The biaxial strain in the (001) plane giving Ca2ScVO6 (I4/m) a minimum direct gap of 1.93 eV (within 0.01 eV) is sought. Each run uses r2SCAN+rVV10 in the unnamed code. Runs are available only at -2, -1, 0, +1 and +2 %.

Start at 0 %. Result: 1.96 eV. Too high. One run does not show the direction, so a second run at -1 %: 2.05 eV. Wrong direction. Next at +2 %, on the other side: 1.85 eV. From a linear fit to the last two runs, target near +0.8 %. Closest setting +1 % gives 1.89 eV. No setting meets the tolerance. 0 % and +1 % are neighbouring settings and the target of 1.93 eV lies between their results, but neither is close enough. Closest: 0 %, at 1.96 eV. Linear interpolation between the two reaches the target at about +0.4 %.